### Ni3Sn2S2 (R-3m): the pressure needed for a target volume per atom

Target: a volume per atom of 15.4 Å³, within 0.1 Å³, for Ni3Sn2S2 (R-3m). Setting varied: pressure. Method: PBEsol in VASP. The accessible settings are limited to 0, 2.5, 5 and 7.5 GPa.

The search starts at 0 GPa, which gives 15.8 Å³. So far the result is too high. Because pressure lowers the volume per atom, the search moves to 5 GPa. The result there is 15.0 Å³.

The linear estimate from the last two runs is about 2.5 GPa. The closest setting available is 2.5 GPa, which gives 15.4 Å³. The value falls within the tolerance, and no further runs are needed.